Of 8 crystals of space group Pccn, one was sought with a band gap of 2.203 eV, within 0.100 eV. The band gap was calculated candidate by candidate, using PBEsol in VASP. The table gives the known mean atomic mass of every candidate.

| candidate | mean atomic mass (u) |
|---|---|
| SiO2 | 20 |
| Bi2O3 | 93 |
| GeO2 | 35 |
| CO2 | 15 |
| Y2O3 | 45 |
| SnO2 | 50 |
| As2O3 | 40 |
| P2O3 | 22 |

Earlier results for crystals of space group Pccn showed that those with a higher mean atomic mass mostly had a smaller band gap. This guided the choice of candidates. First candidate: SnO2. Its band gap came out as 0.509 eV. To bring the value up toward the target, a lower mean atomic mass was tried: P2O3, at 22 u, which gave 2.105 eV. The value fell within the tolerance, so the search ended with this crystal.